**Finding the pressure that gives SiGeC (Ima2) a chosen mean nearest-neighbour distance**

We look for the pressure that brings the mean nearest-neighbour distance of SiGeC (Ima2) to 1.8615 Å within 0.0020 Å, using PBEsol in SIESTA 5.4.2. Runs are possible at 0, 3, 6 and 9 GPa, and at no other setting.

We start at 0 GPa and obtain 1.8741 Å. The current result is too high. We use the fact that pressure usually brings the atoms closer together and choose 3 GPa as the next setting. This run gives 1.8604 Å. With this run the target 1.8615 Å is met within the tolerance. The search is complete after two runs. Interpolation between the runs puts exactly 1.8615 Å at about 2.76 GPa.